The band gap of RuP2 (Pnnm) is to be brought to 0.44 eV, within 0.01 eV, by choosing the pressure. PBEsol calculations in ABINIT 10.8.3 are used. Calculations are available only at 0, 4, 8 and 12 GPa.

At 8 GPa, the first result is 0.37 eV.

The value is too low. With only one run, the direction is unclear. A run at 4 GPa gives 0.41 eV.

By a linear estimate, the target lies at about 1.0 GPa. The run is made at 0 GPa, the nearest possible setting. It yields 0.44 eV.

With 0.44 eV at 0 GPa, the target is met. The search used three runs.